Target: a bulk modulus of 186 GPa, within 5 GPa. Candidates: 8 crystals of space group R32. Each is calculated in turn with PBE in CP2K 2026.2. For each candidate, the mean nearest-neighbour distance was calculated earlier. The table below collects these values.

```
candidate  mean nearest-neighbour distance (Å)
Nb3V3As2                                2.5448
CaHfS3                                  2.5974
ScAlO3                                  1.9723
Ta3P2C                                  2.4289
GaBiO3                                  2.1158
AlInO3                                  1.9949
LiTa2AgO6                               2.0450
CaZrS3                                  2.6218
```

Earlier results cover crystals of space group R32. Within this group, the bulk modulus is mostly lower when the mean nearest-neighbour distance is larger. This trend guides the next choice. First, LiTa2AgO6 is tried. Its bulk modulus is 147 GPa. The result falls short. The search moves to a smaller mean nearest-neighbour distance. The candidate is ScAlO3, at 1.9723 Å. The result is 198 GPa. A linear estimate from the last two results gives a mean nearest-neighbour distance of about 1.9894 Å. The closest remaining candidate is AlInO3, with 1.9949 Å. Its result is 184 GPa. This crystal is the one sought. The search ends after three runs.